I search for the share of Se replaced by S that brings the lattice parameter a of ZnSe (zinc blende) to 5.5556 Å ± 0.0100 Å, calculating with PBEsol in GPAW. I can run calculations only at the following settings: 0, 25, 50, 75 and 100 %.

Run one, at 50 %: 5.4921 Å. This is too low. A single run does not tell me the direction, so I add a run at 0 % and get 5.6304 Å.

Drawing a straight line through the last two results puts the target near 27 %. At 25 %, the nearest setting, I obtain 5.5611 Å. This result lies within the tolerance of the target, and I stop after three runs.

For reference, I give the full list of runs in the order in which they were carried out.

```
share replaced (%)   a (Å)
50                  5.4921
0                   5.6304
25                  5.5611
```